This section seeks the biaxial strain in the (001) plane that brings the volume per atom of Cd4Te2SeS (Pm) to 30.42 Å³ within 0.09 Å³, using a series of Stillinger-Weber calculations in LAMMPS 22 Jul 2025. The set of settings at which calculations were possible is limited to -2.4, -1.2, 0, +1.2 and +2.4 %.

The search begins at 0 %, where the value obtained is 29.93 Å³.

At this stage the result is too low. It is known that stretching a crystal usually gives it more volume, and the search therefore moves to +1.2 %. This setting gives 30.37 Å³. This lies within the tolerance around the target of 30.42 Å³, and the search ends after two runs.